### Tuning the density of MnNiSb (half-Heusler) by strain along [001] under uniaxial stress

Using CHGNet 0.3.0 in the chgnet package, I searched for the strain along [001] under uniaxial stress at which MnNiSb (half-Heusler) has a density of 7.50 g/cm³, within 0.01 g/cm³. Only the settings -1.2, 0, +1.2 and +2.4 % are open to calculation here.

My first run was at 0 %, and the result is 7.53 g/cm³. So far the value is too high. Since stretching a crystal usually lowers its density, I moved to +1.2 %, which gives 7.50 g/cm³. The result meets the target of 7.50 g/cm³ within the tolerance, so the search ends after two runs.